**Finding the right pressure for a target Fermi velocity in LuH2 (fluorite)**

My question here is simple: what pressure brings the Fermi velocity of LuH2 (fluorite) to 7.79 ×10⁵ m/s, give or take 0.01 ×10⁵ m/s? To find out, I ran r2SCAN calculations in the unnamed code. Only the following settings could be computed: 0, 2, 4 and 8 GPa.

The first calculation, at 0 GPa, comes out at 7.69 ×10⁵ m/s. Because I had started at an extreme setting and fallen short, there was only one direction left to go. I moved to 4 GPa and obtained 7.79 ×10⁵ m/s. That result lies within the tolerance, so two runs were all it took.